### Screening crystals that contain silicon for a wanted minimum direct gap

Out of 12 crystals that contain silicon, we want the one with a minimum direct gap of 1.4 eV within 0.1 eV. The minimum direct gap comes from r2SCAN calculations in VASP, done candidate by candidate. The atomic positions and cell shapes used here were obtained earlier with PBE. The table below lists the mean atomic mass of each candidate, which is already known.

```
candidate      structure  mean atomic mass (u)
ZrHf2SiSe8            Cm                 92.34
TiSiO4              Pmma                 23.32
TiSiO4                P2                 23.32
HfSi2SnO8             C2                 40.11
LaNbSi2O8          I-4m2                 34.66
Si5Ge7              P3m1                 54.07
SiO2               P2_13                 20.03
Si2GeSnO8             C2                 31.29
LuNbSi2O8          I-4m2                 37.67
VCoSi       half-Heusler                 45.99
SiC                 Imm2                 20.05
SnSiO4              Cmmm                 35.13
```

For crystals that contain silicon, earlier results show a minimum direct gap that is mostly smaller where the mean atomic mass is higher. We let this guide which candidate to try.

We start with Si5Ge7, which gives 0.8 eV. To bring the value up we choose a lower mean atomic mass: VCoSi has 45.99 u and gives 1.4 eV. That is close enough to 1.4 eV, and this crystal is the one we were after.